# SiGeO4 (Cmmm): setting the band gap through the choice of strain along [001] under uniaxial stress

Which strain along [001] under uniaxial stress brings the band gap of SiGeO4 (Cmmm) to 2.781 eV, within 0.020 eV? Calculations with WC in ABINIT 10.8.3 can answer this. Before these calculations, the structures were relaxed with a different method, PBE. Please keep in mind that only -1.5, 0, +1.5 and +3 % can be computed. Intermediate settings are not accessible.

At 0 %, the calculation gives 2.622 eV.

This falls short of the target. To find out which direction raises it, a second run at +3 % was made, giving 2.313 eV.

Drawing a straight line through the two most recent points puts the target near -1.5 %, so the next run is at -1.5 %, the closest setting available, and it yields 2.783 eV.

The result is within the tolerance, which ends the search after three runs.